We wish to know the pressure at which the density of Al5Cu (Pmmn) comes to 3.568 g/cm³, give or take 0.010 g/cm³. Calculations with PET-OMat-S, carried out in UPET 0.3.1, will settle the question. We are restricted to the settings 0, 1.5, 3 and 4.5 GPa, since runs are possible at these and at no others.

A first calculation at 0 GPa yields 3.494 g/cm³. As the current value is too low and pressure raises the density, the search moves to 3 GPa. This gives 3.626 g/cm³.

The straight line through the last pair of points crosses the target at about 1.7 GPa, so the next run is at 1.5 GPa, the nearest setting. It yields 3.563 g/cm³. This lies within the tolerance, so we are finished after three runs.